The biaxial strain in the (10-10) plane is sought at which AlNiCu (P3m1) has a Fermi velocity of 5.18 ×10⁵ m/s, within 0.01 ×10⁵ m/s, using calculations with PBE in Quantum ESPRESSO 7.5. Structural relaxation had been carried out separately, with PBEsol. Runs could be performed at 0, +1.2, +2.4 and +3.6 % and at no other settings.

Starting at 0 %, the result is 5.22 ×10⁵ m/s.

The first run, at the extreme end of the available settings, gives a value above the target, so only the settings on one side remain. The next is +1.2 %, which gives 5.18 ×10⁵ m/s. With this value inside the tolerance, no further runs are needed.